We are looking among 15 yttrium vacancies for one with a defect formation energy of 3.72 eV, give or take 0.20 eV. Each candidate is calculated separately with MACE-MPA-0 in MACE.

We already have the outward shift of the neighbours for all candidates from earlier calculations. Here they are.

```
candidate  crystal structure                                                                             defect  mean outward shift of neighbours (Å)
Y3ZnTlP4               P-43m                                                        Y vacancy, cell of 35 atoms                                  0.23
YSc2InN4                 R3m                                                        Y vacancy, cell of 31 atoms                                  0.11
Y2Se2S                 P-6m2  Y vacancy (6-fold site), −1% biaxial strain in the (0001) plane, cell of 34 atoms                                  0.40
Y3Sc2AlN6               P2/m                                          Y vacancy (site 1 of 2), cell of 23 atoms                                  0.14
YHfFe4                 F-43m                                                        Y vacancy, cell of 23 atoms                                 -0.09
YSc                  WC type              Y vacancy, −2.4% biaxial strain in the (0001) plane, cell of 35 atoms                                 -0.02
Y2ScAlN4                P2/m                                          Y vacancy (site 1 of 2), cell of 31 atoms                                  0.15
YNi2Si2               I4/mmm                                                        Y vacancy, cell of 24 atoms                                 -0.01
Y2AlSi2                 Immm               Y vacancy, +1.5% biaxial strain in the (001) plane, cell of 34 atoms                                 -0.01
Y3Sc4InN8                 Pm                                          Y vacancy (site 3 of 3), cell of 31 atoms                                  0.11
YAl2             cubic Laves                                                        Y vacancy, cell of 23 atoms                                 -0.01
YIr2             cubic Laves                                                        Y vacancy, cell of 23 atoms                                 -0.05
Y2ScAlO6                 R-3                                                        Y vacancy, cell of 39 atoms                                  0.23
YB2                   P6/mmm                                                        Y vacancy, cell of 23 atoms                                  0.00
YGa3                P6_3/mmc                                                        Y vacancy, cell of 23 atoms                                 -0.18
```

We can use what is known for yttrium vacancies. In earlier results, those with a larger outward shift of the neighbours mostly had a higher defect formation energy, so that is how we pick. First up is the Y vacancy in Y2ScAlN4, which gives 5.82 eV. Above the target, so a smaller outward shift of the neighbours is next: the Y vacancy in YB2 with 0.00 Å. Result: 3.71 eV. So the Y vacancy in YB2 does it: 3.71 eV, reached in two runs.